The task is to find, among 12 crystals of space group P4/mmm, a crystal with a Debye temperature of 422.5 K to within 10.0 K. Each candidate is calculated in turn with PBEsol in VASP. Earlier calculations provide the mean nearest-neighbour distance for every candidate, as summarised below.

| candidate | mean nearest-neighbour distance (Å) |
|---|---|
| Mg5HgO6 | 2.085 |
| SrLi4Se2I2 | 2.679 |
| Al5CoNi4 | 2.470 |
| TaW2Mo3 | 2.728 |
| La2PSe | 2.993 |
| Al3RhIr2 | 2.580 |
| NbZn | 2.796 |
| InAuPd2 | 2.815 |
| InNi2Au | 2.674 |
| TiGa | 2.772 |
| HfMoC2 | 2.218 |
| Ti3Ru2W | 2.656 |

The choice of candidates was guided by earlier results for crystals of space group P4/mmm, in which a larger mean nearest-neighbour distance mostly came with a lower Debye temperature. The first calculation, for Al3RhIr2, yields 443.6 K. The result is above the target, so Ti3Ru2W, with a larger mean nearest-neighbour distance of 2.656 Å, is calculated next and gives 427.0 K. This crystal therefore meets the target of 422.5 K, which completes the search after two runs.